### The thickness of a film with (11-20) faces at which NiCu (WC type) attains a prescribed mean nearest-neighbour distance

For NiCu (WC type), the thickness of a film with (11-20) faces is sought at which the mean nearest-neighbour distance equals 2.3948 Å within a tolerance of 0.0007 Å. The calculations use PBEsol in Quantum ESPRESSO. At settings other than 4.9, 6.2, 7.4 and 8.6 Å, no runs could be done.

At 7.4 Å, the first calculation yields 2.3840 Å. Being too low, the result calls for a change of setting whose direction is not yet known. The run at 8.6 Å gives 2.3953 Å. The deviation from the target is now within the tolerance, and the search is concluded.